Calculations with r2SCAN+D3(BJ) in the unnamed plane-wave code, done one candidate at a time, were used to find which of 12 crystals that contain platinum has an effective electron mass of 0.53 mₑ, within 0.04 mₑ.

Each candidate already has a calculated band gap from earlier work. These are the values:

| candidate | band gap (eV) |
|---|---|
| PtH12C12N2Cl4 (P-1) | 1.10 |
| SrPtTeO6 (P312) | 2.74 |
| Pt2Sn3S10 (C2/m) | 1.56 |
| PtSn3S8 (P-3m1) | 1.62 |
| Hf2AlPt2Sb (I-42d) | 1.17 |
| HfPtSe4 (P2/m) | 0.38 |
| HfPtS4 (P2/m) | 0.99 |
| PtSnS4 (P3m1) | 1.18 |
| Zr3PtSe8 (P-3m1) | 0.51 |
| PtSnS4 (P2/m) | 1.22 |
| PtS2 (CdI2 type) | 0.76 |
| ZrPt3S8 (P-3m1) | 1.00 |

The choice is guided by earlier results for crystals that contain platinum, where a larger band gap mostly came with a larger effective electron mass.

First candidate: Pt2Sn3S10, with an effective electron mass of 0.71 mₑ. The result is too high. PtSnS4 (P2/m), whose band gap is 1.22 eV and so smaller, gives 0.51 mₑ. This crystal meets the target within the tolerance. Total: two runs.